Picking a crystal by its shear modulus: a look at crystals that contain antimony

Here the goal is a shear modulus of 61.36 GPa, to within 0.90 GPa, and the candidates are 13 crystals that contain antimony. Using PET-OMat-S in UPET, we calculate them one at a time.

The volume per atom of every candidate is known from previous calculations. Here they are:

```
candidate      structure  volume per atom (Å³)
In6SbAs2P3            Cm                  24.6
Pd2Sb2PI            P2_1                  22.8
Na2BiSbTe4          C2/m                  33.1
Ag3SbTe4           Pm-3m                  26.8
Ga4SbAs2P          P-42m                  24.5
Ga3SbAs2            Imm2                  25.8
Al2SbAs             Pmm2                  26.7
Ga4In4SbAs7         Amm2                  27.5
CdGeSbN             P3m1                  22.9
Al5SbAs3P            R3m                  24.2
GaInSb2             P3m1                  33.4
Si2BiSbO8          I-4m2                  12.2
YSb          zinc blende                  42.1
```

Among crystals that contain antimony, a larger volume per atom has mostly gone together with a lower shear modulus in earlier results. That helps decide which candidate to try. The first candidate is Ga3SbAs2, with a shear modulus of 35.00 GPa. The value lies below the target. A crystal with a smaller volume per atom should help, so Si2BiSbO8 (12.2 Å³) is next, giving 60.83 GPa. This crystal fits the target of 61.36 GPa, and the search ends here.